To find the strain along [110] under uniaxial stress at which SrSe (rock salt) attains a minimum direct gap of 4.105 eV, within 0.008 eV, we performed a series of G0W0@PBE calculations with VASP 6.6.1. The crystal structures used in these calculations had been relaxed beforehand with PBEsol. Since runs are possible only at -2.4, -1.6, -0.8 and 0 %, the answer is restricted to these values.

An initial calculation at -1.6 % yields 4.001 eV. As this falls short of the target and the direction of the dependence was not yet known, we made a second run at -2.4 % and obtained 3.943 eV. The straight line defined by the last two results crosses the target at approximately -0.17 %, so the next run was made at 0 %, the nearest available setting. It yields 4.104 eV. The result is thus within the tolerance, and the search concluded after three runs in total.